A target formation energy among crystals that contain titanium

Which of the 12 crystals that contain titanium has a formation energy of 0.8863 eV/atom, within 0.0800 eV/atom? We calculate the formation energy of one candidate after another with PBEsol in VASP.

Each candidate's mean atomic mass is known already. These values are listed below.

\begin{tabular}{lr}
\hline
candidate & mean atomic mass (u) \\
\hline
TiWB3 (Cmcm) & 53 \\
TiSnPbC (Pmm2) & 96 \\
Ti2TaCo6 (C222) & 70 \\
Ti2CrSi6 (C222) & 35 \\
TiCo8W3 (P-4m2) & 89 \\
Ti3Ta2CN4 (Cm) & 57 \\
Ti4NbRu5 (P4/m) & 79 \\
MgTi2ZnO6 (C2/c) & 28 \\
HfTi2TaN4 (Pmm2) & 64 \\
Sc2TiNbAg4 (Pmm2) & 83 \\
Ti5C2N3 (I4/mmm) & 31 \\
Hf5TiN6 (C2/m) & 85 \\
\hline
\end{tabular}

Since earlier results for crystals that contain titanium show that a higher mean atomic mass mostly comes with a higher formation energy, we choose the next candidate with this in mind. The search starts with TiCo8W3, for which the result is -0.0946 eV/atom. That is too low, so the next candidate should have a higher mean atomic mass: TiSnPbC, with 96 u, which gives 0.9030 eV/atom. This is the crystal we were looking for, so the search ends here after two runs.